Calculations with LAK, run in VASP, are used here to find the biaxial strain in the (001) plane that brings the band gap of HfGeO4 (Cmmm) to 2.551 eV within 0.008 eV. Runs are possible at -1, 0, +1 and +2 %, and at no other settings.

To begin with, a calculation at 0 % yields 2.501 eV.

The value is below the target. With a single point the direction is unclear, so the next run is at +1 %, giving 2.448 eV.

By a linear estimate from the last two runs, the target lies near -0.9 %. The run at -1 %, the nearest setting available, gives 2.555 eV.

This lands close enough to the target of 2.551 eV, and the search stops there.